Which strain along [001] under uniaxial stress gives Si4Ge5Sn (I-4) a minimum direct gap of 1.42 eV? The tolerance is 0.01 eV. Runs with r2SCAN in VASP settle this. The permitted settings are -1.6, -0.8, 0, +0.8 and +1.6 %. Runs at other settings are not possible.

The search starts at -0.8 %. The value there is 1.56 eV. This is too high. One run does not show which way to go. A second run at +0.8 % gives 1.42 eV. This is close enough to the target. No further runs are needed.